The goal was to find, among 13 crystals with the zinc-blende structure, a crystal with a lattice parameter a of 5.66 Å, give or take 0.06 Å. Candidates were calculated one by one with PET-OMat-S+D3(BJ) in UPET.

Before the search, the mean atomic mass was on hand for all candidates:

```
candidate,mean atomic mass (u)
CdO,64.2
ZnTe,96.5
GaAs,72.3
BAs,42.9
CsF,76.0
MgS,28.2
HgTe,164.1
ZnS,48.7
BSb,66.3
CdS,72.2
ZrC,51.6
GaSb,95.7
MgTe,76.0
```

Among crystals with the zinc-blende structure, a higher mean atomic mass had mostly gone together with a larger lattice parameter a in earlier results. The search made use of this. First came ZnTe, and its lattice parameter a turned out to be 6.09 Å. That was too high, so the next candidate had a lower mean atomic mass: GaAs, with 72.3 u. It gave 5.69 Å. That was close enough to 5.66 Å, so this crystal was the one the search had been looking for. It took two runs.